### Screening crystals that contain phosphorus for a target effective electron mass

Target: an effective electron mass of 0.396 mₑ, within 0.030 mₑ, among 13 crystals that contain phosphorus. Candidates are run one by one with r2SCAN+D3(BJ) in VASP.

Known band gap of the candidates, from earlier calculations, is listed below.

| candidate | band gap (eV) |
|---|---|
| AuSbP2Se6 (C2) | 1.264 |
| SiP2 (Pbam) | 1.349 |
| P3H5O10 (P-1) | 6.488 |
| AlIn2As2P (I-4m2) | 1.209 |
| GaIn2As2P (I-4m2) | 0.588 |
| NaSrIn3P4 (P-43m) | 0.716 |
| Al4In3As3P4 (R3m) | 1.244 |
| Mg2SiPbP4 (I-4) | 1.124 |
| AlB4P2N3 (Cm) | 1.057 |
| AlSnPS (P3m1) | 1.052 |
| Al3PN2 (Amm2) | 1.099 |
| BaP2H4O4 (Ccce) | 5.526 |
| Al4Sb2AsP (P-42m) | 0.984 |

Guide for crystals that contain phosphorus, from earlier results: a larger band gap mostly comes with a larger effective electron mass. Calculated first, GaIn2As2P has an effective electron mass of 0.044 mₑ. Too low. Next comes BaP2H4O4, with a larger band gap of 5.526 eV, giving 0.719 mₑ. Too high. Next comes SiP2, with a smaller band gap of 1.349 eV, giving 0.316 mₑ. No match found. The expected band gap runs from 1.349 eV to 5.526 eV, based on the results so far and the search rule. No untried candidate lies in this interval. The nearest result was that of SiP2, at 0.316 mₑ.